### Tuning the lattice parameter c of WMo3Se2S6 (Cm) by pressure

Goal: a lattice parameter c of 5.46 Å for WMo3Se2S6 (Cm), within 0.01 Å, by choice of pressure. The runs are done with PBE+D3(BJ) in VASP. Only the settings 0, 1.5, 3 and 6 GPa are available for runs.

We start at 1.5 GPa and obtain 5.48 Å.
So far the result is too high. We know that pressure usually shortens the lattice parameters. This points to 6 GPa as the next setting, which gives 5.42 Å.
From the last two runs, a linear estimate gives roughly 3.0 GPa. The nearest setting is 3 GPa, with a result of 5.46 Å.
The value is close enough to the target, so the search ends after three runs.